Aim of this series: the biaxial strain in the (0001) plane giving LuBO3 (R-3c) a volume per atom of 11.39 Å³ within 0.02 Å³, found from runs with PBEsol in VASP. Settings available for the runs: -2, -1, 0, +1 and +2 %. Nothing in between could be run.

The series began at 0 %, with a result of 11.24 Å³.

So far the result was too low. It is known that stretching a crystal usually gives it more volume. On that basis +2 % was chosen next. It gave 11.40 Å³. This result was close enough to the target of 11.39 Å³, within the tolerance, and the search was finished.